This section describes a search for the biaxial strain in the (001) plane that brings the mean nearest-neighbour distance of GaP (zinc blende) to 2.417 Å, within 0.002 Å. All runs use PBE in VASP 6.6.1. Calculations are available only at the following settings: 0, +1.2, +2.4 and +3.6 %.

Starting at 0 %, the value obtained is 2.383 Å. With the value too low, the relation that stretching a crystal usually moves its atoms apart determines the side on which to continue. The run at +1.2 % returns 2.394 Å. From the last two points, a linear estimate puts the target at roughly +3.7 %. Using +3.6 %, the nearest available setting, the calculation gives 2.417 Å. This is sufficiently close to 2.417 Å, and the search concludes at this point.